Search of crystals of space group P3m1 for a wanted band gap

It was to be found which of 11 crystals of space group P3m1 reaches a band gap of 0.256 eV, within 0.060 eV. For this, the candidates were calculated one at a time with PBEsol, using FLEUR MaX-R8.1. All structures used here had first been relaxed with LDA. The mean atomic mass is already known for every candidate and is listed below:

```
candidate  mean atomic mass (u)
Cd3Te2Se                 111.90
Zn2TeSe                   84.33
Hg2TeSe                  151.94
AlGa2P3                   43.23
Si2GeSnC2                 45.26
TaNbMo2C2                 81.63
Cd2TeSe                  107.85
Ga2InAs2N                 69.69
YScGaN3                   40.93
SiPbAs2                   96.28
MgZnO2                    30.42
```

Among crystals of space group P3m1, earlier results indicate that the band gap is mostly smaller where the mean atomic mass is higher. This served as a guide in the search. For MgZnO2, the first candidate, the band gap came out as 1.795 eV. To bring the result down, Cd3Te2Se was taken next, as its mean atomic mass of 111.90 u is higher. It gave 0.292 eV. This lies within the tolerance, and the search was stopped after two runs, with this crystal as the result.